Finding the shear strain between [100] and [001] that gives La2InNi2 (P4/mbm) the wanted mean nearest-neighbour distance

This search concerns La2InNi2 (P4/mbm). We want the shear strain between [100] and [001] at which its mean nearest-neighbour distance is 2.8182 Å, within 0.0007 Å. All runs use MACE-MPA-0 in MACE 0.3.16. Pick the setting from this list: 0, +1.12, +2.25 and +3.38 %. Other values cannot be run.

The first run is at 0 %. It gives 2.8194 Å.
Our first run took an end setting. The value came out too high. So we can only move in one direction. We try +1.12 % and get 2.8161 Å.
Settings 0 % and +1.12 % sit next to each other. The target 2.8182 Å falls between their results. Neither is close enough. The nearer one is 0 %, with 2.8194 Å. Drawing a line between them, we reach the target at about +0.4 %.